Candidates among crystals of space group I-4m2 for a specified Fermi velocity

Using LDA in VASP 6.6.1, I calculate the Fermi velocity of one candidate at a time, looking among 8 crystals of space group I-4m2 for a value of 11.83 ×10⁵ m/s within 0.40 ×10⁵ m/s. Earlier calculations supply the following volumes per atom for the candidates.

| candidate | volume per atom (Å³) |
|---|---|
| GaSb | 22.33 |
| NbAl2Ni | 14.15 |
| Cu2IN | 18.72 |
| GaSi | 16.20 |
| SiGe | 16.39 |
| TaAl2Ni | 14.07 |
| InSb | 26.07 |
| AlSb | 22.44 |

I rely on a trend from earlier results for crystals of space group I-4m2: those whose volume per atom is larger mostly have a Fermi velocity that is higher. The search begins with InSb, with a Fermi velocity of 12.28 ×10⁵ m/s. The result is above the target. Next is AlSb, whose volume per atom is smaller at 22.44 Å³. It gives 11.79 ×10⁵ m/s. The result is close enough to 11.83 ×10⁵ m/s. I take this crystal as the answer.